Calculations with PBEsol in VASP, done one candidate at a time, were used to find which of 10 crystals that contain indium has a mean nearest-neighbour distance of 2.7003 Å, within 0.0300 Å. Mean atomic mass is available for all candidates beforehand:

| candidate | structure | mean atomic mass (u) |
|---|---|---|
| Al4Ga3InAs2P6 | Pm | 48.0 |
| InAu9Sn2 | P-6m2 | 177.1 |
| In3Cu2Sn | Amm2 | 98.4 |
| GaIn4As5 | R3m | 90.4 |
| Zn2Al3InO8 | R-3m | 32.5 |
| AlGa3In4Sb8 | I-4m2 | 104.3 |
| NbInO2 | R-3m | 59.9 |
| CsRbIn2BrCl5 | Imm2 | 70.5 |
| Y2In3N5 | R-3m | 59.2 |
| Lu2GaInO6 | P-6m2 | 63.0 |

The choice is guided by earlier results for crystals that contain indium, where a higher mean atomic mass mostly came with a larger mean nearest-neighbour distance.

Lu2GaInO6 first: 2.0443 Å. That is below target. Next is InAu9Sn2, with a higher mean atomic mass of 177.1 u. Result: 2.7480 Å. The result is too high. AlGa3In4Sb8, whose mean atomic mass is 104.3 u and so lower, gives 2.7067 Å. This crystal meets the target within the tolerance. Total: three runs.